Using PBE in VASP, candidates among 11 zirconium-doped crystals are calculated one by one until one has a change in volume per atom within 0.060 % of 0.803 %. From earlier calculations, the candidates have the distances to the site's neighbours shown in the table.

```
candidate   crystal structure                      defect  mean distance to neighbours (Å)
HfGeO4                 I4_1/a  Zr-doped, cell of 24 atoms                            2.220
Ti6Al16Ir7              Fm-3m  Zr-doped, cell of 29 atoms                            3.088
TiSi                     Cmmm  Zr-doped, cell of 32 atoms                            2.842
Hf2TiNbN4                P2/m  Zr-doped, cell of 32 atoms                            2.240
TiCo6W                 P4/mmm  Zr-doped, cell of 32 atoms                            2.603
YFe2              cubic Laves  Zr-doped, cell of 24 atoms                            3.002
ScHf3                P6_3/mmc  Zr-doped, cell of 24 atoms                            3.175
YAl2N3                  P-3m1  Zr-doped, cell of 24 atoms                            2.212
TaWMoP3                  P3m1  Zr-doped, cell of 24 atoms                            2.588
Na2Al2SiGe               P4mm  Zr-doped, cell of 24 atoms                            3.265
TaWSi4                   C2/m  Zr-doped, cell of 36 atoms                            2.721
```

To choose the next candidate, use the trend seen earlier for zirconium-doped crystals: those with a larger distance to the site's neighbours mostly have a smaller change in volume per atom. The search begins with Zr-doped Na2Al2SiGe, which gives 0.071 %. The result lies below the target, so Zr-doped Ti6Al16Ir7, whose distance to the site's neighbours is smaller at 3.088 Å, is tried. It gives 0.780 %. Zr-doped Ti6Al16Ir7 meets the target with 0.780 %, after two runs.